At which strain along [1-100] under uniaxial stress does the volume per atom of SiC (R3m) reach 10.32 Å³, within 0.01 Å³? To answer this, we ran EDIP calculations in LAMMPS. The available runs cover -1, 0, +1 and +2 %, and nothing in between or beyond.

At 0 %, the first result is 10.38 Å³.

The value so far is too high. Since stretching a crystal usually gives it more volume, the next setting to try is -1 %, which gives 10.32 Å³. This is close enough to the target of 10.32 Å³, and the search ends after two runs.